The candidates are 11 crystals that contain gallium, and the target is an effective electron mass of 0.590 mₑ, within 0.020 mₑ. Calculations with PBE in Quantum ESPRESSO treat them one at a time. Structural relaxation preceded these calculations and used PBEsol.

Values of the minimum direct gap, known from earlier calculations, are given for each candidate in the table below.

| candidate | structure | minimum direct gap (eV) |
|---|---|---|
| Ga2AsP | P-4m2 | 1.12 |
| Ga5SbAs2P2 | I-4m2 | 0.50 |
| AlGaSbAs | R3m | 0.43 |
| Sc2GaInO6 | R3 | 3.96 |
| ScAl2Ga2N5 | R3m | 2.65 |
| GaIn2BiO6 | R3 | 2.46 |
| Ga2InP3 | I-4m2 | 1.22 |
| Sc2AlGaO6 | R3 | 4.87 |
| YGa2InO6 | P-3m1 | 2.29 |
| YScGaN3 | P3m1 | 1.80 |
| AlGa2InO6 | P-3m1 | 2.32 |

The choice is guided by earlier results for crystals that contain gallium: in these, a larger minimum direct gap mostly comes with a larger effective electron mass.

First, YGa2InO6 is calculated, giving an effective electron mass of 0.305 mₑ.

Since the result falls short of the target, the next choice is Sc2GaInO6, whose minimum direct gap of 3.96 eV is larger. It yields 0.438 mₑ.

This is too low, so a crystal with a larger minimum direct gap is next: Sc2AlGaO6, with 4.87 eV. It gives 0.752 mₑ.

The results so far, read with the rule that directed the search, narrow the minimum direct gap of the wanted crystal to the range from 3.96 eV to 4.87 eV. No candidate not yet computed falls within it, so the search ends here after three runs. The best approach to the target of 0.590 mₑ was 0.438 mₑ, obtained for Sc2GaInO6.